**Finding the pressure that gives BeSe (zinc blende) a chosen longitudinal speed of sound**

At what pressure does the longitudinal speed of sound of BeSe (zinc blende) reach 6.03 km/s, within 0.03 km/s? Calculations with PET-OMAD-S in UPET answer this. The available settings are 0, 4, 8 and 12 GPa. No others can be computed.

A first calculation at 0 GPa gives 5.77 km/s.

The result is too low, and the first run sat at the edge of the range. So only one direction is left. Running 4 GPa gives 6.01 km/s.

This meets the target, 6.03 km/s, within the tolerance. The search took two runs.